Calculations with PBEsol in the unnamed plane-wave code, performed for one candidate at a time, were used to find which of 17 crystals of the NiAs type has a basal-plane phonon-limited resistivity at 300 K of 24 μΩ cm, within 2 μΩ cm. As a starting point, the following table gives the Drude plasma energy of each candidate from earlier calculations.

| candidate | Drude plasma energy (eV) |
|---|---|
| NiSb | 6.36 |
| ScSe | 3.68 |
| IrSn | 6.28 |
| NiSn | 7.02 |
| ScS | 4.03 |
| HfN | 5.44 |
| AlRh | 6.63 |
| NiSe | 5.34 |
| TiP | 3.88 |
| LaH | 3.75 |
| LaTe | 3.03 |
| ZrTe | 2.69 |
| AlRu | 7.27 |
| ScTe | 3.22 |
| PtSn | 7.28 |
| PdTe | 5.93 |
| NbS | 6.32 |

The choice of the next candidate was based on earlier results for crystals of the NiAs type, in which a higher Drude plasma energy mostly accompanies a lower basal-plane phonon-limited resistivity at 300 K.

For ZrTe, the first candidate, the calculated basal-plane phonon-limited resistivity at 300 K is 31 μΩ cm.

Next, ScTe was chosen for its higher Drude plasma energy of 3.22 eV, since the previous value was too high. It yields 58 μΩ cm.

This step, to ScTe, went against the rule of thumb, indicating that the Drude plasma energy alone does not decide. The search was continued. Being too high, the value calls for a higher Drude plasma energy. For AlRh, with 6.63 eV, the result is 11 μΩ cm.

Following the linear estimate of about 5.69 eV for the Drude plasma energy, the next candidate was PdTe (5.93 eV), which yields 25 μΩ cm.

This value for PdTe, 25 μΩ cm, meets the target, completing the search.